Finding the biaxial strain in the (0001) plane that gives AlBSbAs (R3m) a chosen mean nearest-neighbour distance

For AlBSbAs (R3m), we look for the biaxial strain in the (0001) plane that gives a mean nearest-neighbour distance of 2.3411 Å, to within 0.0005 Å. Each run is a PBE calculation in VASP 6.6.1. We can carry out runs at -0.75, 0, +0.75 and +1.5 % and at no other settings.

At +1.5 %, the starting point, the result is 2.3512 Å. So far the value is too high. Physics gives a clear hint here: stretching a crystal usually moves its atoms apart. Following that hint, we move to +0.75 % and obtain 2.3478 Å. By a straight-line estimate from the two latest runs, we need about −0.73 %. The closest setting is −0.75 %, which gives 2.3414 Å. The search is finished, since this value is close enough to 2.3411 Å. It took three runs.

To keep track of the procedure, the table below shows every run in turn, from the first to the last.

```
strain (%)  mean nearest-neighbour distance (Å)
1.5                                      2.3512
0.75                                     2.3478
−0.75                                    2.3414
```